The goal is a density of 5.669 g/cm³ for Ge2BiSbTe5 (Cm), within 0.020 g/cm³. We vary the share of Te replaced by Se and calculate each setting with PBE in VASP. We can run the calculations only at 0, 20, 60, 80 and 100 %.

The first run, at 60 %, gives 5.926 g/cm³. This is too high, and one run does not show which way to go, so we try 80 % next. It gives 5.714 g/cm³. Since the last step helps but is too small, we go on to 100 % and obtain 5.672 g/cm³. That is close enough to the target of 5.669 g/cm³, and the search ends.